### Controlling the volume per atom of Si2GeN4 (Pm) through the pressure

Calculations with GFN1-xTB in tblite were used to establish the pressure at which Si2GeN4 (Pm) attained a volume per atom of 11.499 Å³, with a tolerance of 0.070 Å³. The grid of settings comprised 0, 5, 10 and 20 GPa only.

The initial setting was 0 GPa, giving 11.796 Å³. Because pressure lowers the volume per atom, and the result up to that point was too high, 10 GPa was chosen next. It gave 11.103 Å³. The straight line through the previous two runs crossed the target at about 4.3 GPa. At 5 GPa, the setting nearest to this, the value was 11.453 Å³. With this result inside the tolerance, the search ended.